Which biaxial strain in the (0001) plane sets the density of NbW2MoS8 (P3m1) to a given value

Question: at what biaxial strain in the (0001) plane does the density of NbW2MoS8 (P3m1) reach 6.35 g/cm³, within 0.02 g/cm³? I answered this with PBE+D3(BJ) calculations in VASP 6.6.1. The setting can only take the values -0.8, 0, +0.8 and +1.6 %.

Starting at 0 % gives 6.38 g/cm³.
Current result: too high. Stretching a crystal usually lowers its density, so the correction points one way, and +1.6 % is the next run. It gives 6.21 g/cm³.
Since 0 % and +1.6 % bracket the target, I ran +0.8 % in between. Result: 6.30 g/cm³.
No setting hits the target. 0 % and +0.8 % are neighbours and bracket 6.35 g/cm³, but neither result is within the tolerance. The closest is 0 %, at 6.38 g/cm³. Linear interpolation between the two puts the target at about +0.30 %.